The aim is to identify, among 9 crystals of space group Pmm2, one with a minimum direct gap of 0.51 eV within 0.06 eV, and to this end the candidates are calculated one at a time with r2SCAN in the unnamed code.

For each of the candidates, the mean nearest-neighbour distance is known from previous calculations, as summarised in the table that follows.

```
candidate,mean nearest-neighbour distance (Å)
Sc3InN4,2.1393
ZrPbBi2O6,2.1422
RbScSeO,2.3558
Ga6Sb3AsP2,2.5010
TiPbBi2O6,2.0701
Ba2HfTiO6,2.1396
HfPbBi2O6,2.1329
Sr2TaBiO6,2.0899
Al6Sb5P,2.5743
```

Among crystals of space group Pmm2, a larger mean nearest-neighbour distance has mostly gone together with a smaller minimum direct gap in earlier results, which provides a guide for the search.

The first candidate is Sc3InN4, and its minimum direct gap is calculated to be 1.85 eV. Because the value exceeds the target, Ga6Sb3AsP2 is tried next, since its mean nearest-neighbour distance of 2.5010 Å is larger. It returns 0.49 eV. It follows that this is the crystal being looked for, found after two runs.